Identifying, among crystals that contain germanium, a crystal with a given formation energy

Which of 9 crystals that contain germanium comes to a formation energy of −1.682 eV/atom, within 0.070 eV/atom, was determined through successive PBE calculations in the unnamed code, one candidate per run. The table below lists the candidates together with their mean nearest-neighbour distance, taken from earlier calculations.

```
candidate,structure,mean nearest-neighbour distance (Å)
Ge3Sn5,Cm,2.6715
Pd8Si7Ge,Pm,2.4649
Ge3Sn,Cm,2.5403
NiPt3Si2Ge2,Pm,2.4112
In4SiGe3O14,R-3m,1.9381
Pd3PtSi2Ge2,Pm,2.4746
Y2SiGeO7,Cm,1.7953
Si8GeSnC2,Cm,2.1373
YNbBe2SiGe,P3m1,2.3902
```

The choice was guided by earlier results for crystals that contain germanium, in which a larger mean nearest-neighbour distance usually accompanied a higher formation energy. For Si8GeSnC2, the first crystal calculated, the formation energy is 0.327 eV/atom. Too high a value calls for a smaller mean nearest-neighbour distance, so Y2SiGeO7, with 1.7953 Å, follows and gives −2.902 eV/atom. The straight line connecting the two most recent results reaches the target at a mean nearest-neighbour distance of about 1.9245 Å, so In4SiGe3O14, with 1.9381 Å, is calculated next. It gives −1.703 eV/atom. Its result meets the target of −1.682 eV/atom within the tolerance, which identifies it as the crystal sought.